At which share of Sn replaced by Si does HfSn3O8 (Pmmm) reach a lattice parameter b of 6.837 Å, to within 0.030 Å? This is settled by MACE-MPA-0 calculations run in MACE. We can run at 0, 33.3, 66.7 and 100 %, with nothing in between.

At 33.3 %, the first calculation returns 6.733 Å. The value lies below the target. Since one run cannot tell which direction helps, a second is made at 0 %, with 6.840 Å. Close enough to 6.837 Å. Done after two runs. By interpolation, the setting for exactly 6.837 Å is about 0.9 %.